Aim: find among 11 crystals of space group Immm one whose density of states near the Fermi level is 0.15 states/eV per atom, within 0.02 states/eV per atom. Candidates are run one by one with AM05 in VASP 6.6.1. The crystal structures had been relaxed beforehand with PBEsol.

Known values of mean atomic mass for all candidates:

| candidate | mean atomic mass (u) |
|---|---|
| CoNi2Si6 | 38.3 |
| Ca2CuO3 | 31.9 |
| Nb2CrCN2 | 46.3 |
| Ag8S | 99.4 |
| CuPb2O3 | 87.7 |
| MoB4 | 27.8 |
| CrB4 | 19.0 |
| Au8S | 178.6 |
| ZrHf2MoPb2 | 159.8 |
| Sr2CuO3 | 47.8 |
| Ba2CuO3 | 64.4 |

Earlier results for crystals of space group Immm show that those with a higher mean atomic mass mostly have a higher density of states near the Fermi level, which guides the choice here.

We begin with CrB4. Its density of states near the Fermi level is calculated as 0.10 states/eV per atom. That is too low, so a crystal with a higher mean atomic mass is next: CoNi2Si6, whose mean atomic mass is 38.3 u. It gives 0.14 states/eV per atom. This is the crystal we were looking for, so the search stops here.